The search covers 13 crystals that contain arsenic. For each candidate, SIESTA 5.4.2 calculates the minimum direct gap with optB88-vdW. The target is 0.36 eV, with a tolerance of 0.05 eV.

Earlier calculations give the formation energy for every candidate. They are listed below.

| candidate | formation energy (eV/atom) |
|---|---|
| Al2GaAsP2 (P3m1) | -0.605 |
| Ge2SbAsTe5 (P3m1) | -0.082 |
| GaBAsP (R3m) | -0.137 |
| NaSrAs (half-Heusler) | -1.009 |
| AlGa2AsP2 (P3m1) | -0.492 |
| AlAs (zinc blende) | -0.622 |
| Sr3As2 (Fdd2) | -1.253 |
| Ga4As3P (Amm2) | -0.363 |
| AlGa2As3 (P6_3mc) | -0.431 |
| Ga4AsP3 (Amm2) | -0.393 |
| Ga3InAsP3 (Cm) | -0.342 |
| Al4As3P (Amm2) | -0.649 |
| Sn2SbAsTe5 (P3m1) | -0.177 |

Earlier results cover crystals that contain arsenic. They show that a higher formation energy mostly comes with a smaller minimum direct gap. The workflow uses this to pick candidates.

The search begins with AlGa2AsP2, which gives a minimum direct gap of 1.05 eV.

Since the value is too high, the next crystal needs a higher formation energy. Ge2SbAsTe5 has a formation energy of -0.082 eV/atom. Its calculated value is 0.37 eV.

Its result matches the target of 0.36 eV within the tolerance. This crystal is the one sought.